# A search over biaxial strain in the (0001) plane for a chosen strain normal to the plane of CoNiPt2 (P3m1)

Calculations with PBEsol in SIESTA were used to determine at which biaxial strain in the (0001) plane the strain normal to the plane of CoNiPt2 (P3m1) came to -1.504 %, within 0.300 %. Runs could be performed only at -3, -1.5, +1.5 and +3 %.

A first run was made at +3 % and gave -2.602 %. The result up to this point had been too low. As a crystal that is stretched in a plane usually gets thinner across it, +1.5 % lay on the side that should correct this, and it gave -1.299 %. Since this fell within the tolerance, the search stopped after two runs. An interpolation between the runs placed exactly -1.504 % at about +1.74 %.